### Choice of biaxial strain in the (001) plane for a target in-plane stress of YIn4N5 (I4/m)

The aim is to find the biaxial strain in the (001) plane at which the in-plane stress of YIn4N5 (I4/m) reaches -5.06 GPa, within 0.50 GPa. Calculations with PET-MAD-S 1.6 in UPET 0.3.1 are used. Results can be obtained for -1.5, -0.75, +0.75 and +1.5 %, but not for intermediate or other settings.

The run at -0.75 % comes first and gives -2.38 GPa. The value so far is too high. Since more stretching needs more tensile stress, the next setting is -1.5 %, which gives -5.01 GPa. This lies within the tolerance, and the search is complete.